# The strain along [0001] under uniaxial stress at which Si9Ge5 (R3m) reaches a target uniaxial stress

We want to find the strain along [0001] under uniaxial stress at which the uniaxial stress of Si9Ge5 (R3m) reaches −2.20 GPa, within 0.20 GPa. We answer this with calculations using PET-MAD-S 1.6 in UPET. Only the following settings are possible for the runs: -1.5, -0.75, +0.75 and +1.5 %.

We begin with a run at −0.75 %. It gives −1.00 GPa. The result was too high, so the setting had to change. From physics, more stretching needs more tensile stress. This points to −1.5 %, which gave −2.14 GPa. That is close enough to the target of −2.20 GPa. The search stops here.